# Solution: tuning the electron affinity of Ba3P4 (Fdd2) through the thickness of a film with (010) faces

I search for the thickness of a film with (010) faces at which the electron affinity of Ba3P4 (Fdd2) comes to 2.14 eV, accepting a deviation of 0.02 eV. Each run is an HSE06@PBE calculation in GPAW. Before these calculations, I relaxed the crystal structures with r2SCAN. I can only carry out calculations at 4.6, 9.2, 13.8 and 18.3 Å and at no other setting.

I start at 4.6 Å, which gives 1.48 eV. I began with the setting at the end of the range. The value there is too low, so the remaining candidates all lie on one side, and I continue with 9.2 Å, which gives 1.87 eV. Since the last step helped but did not reach the target, I go further, to 13.8 Å. The result is 2.07 eV. That moved toward the target but fell short. I continue to 18.3 Å and get 2.13 eV. I am now within the tolerance of the target and stop after four runs.